At which share of Mg replaced by Ca does the lattice parameter b of MgSe (wurtzite) reach 8.6132 Å? A deviation of 0.0400 Å is allowed. The runs use PBEsol in the unnamed code. The settings at which a calculation may be performed are restricted to 0, 25, 50, 75 and 100 %.

The search begins at 75 %. There the value is 8.4989 Å. The value is below the target. The direction is not yet known. A second run at 50 % gives 8.3660 Å. A linear estimate puts the target near 97 %. The nearest setting available is 100 %. There the result is 8.5946 Å. The target is met within the tolerance. That ends the search after three runs.

The next table gathers the runs. Each row is one run, in the order it was made.

| share replaced (%) | b (Å) |
|---|---|
| 75 | 8.4989 |
| 50 | 8.3660 |
| 100 | 8.5946 |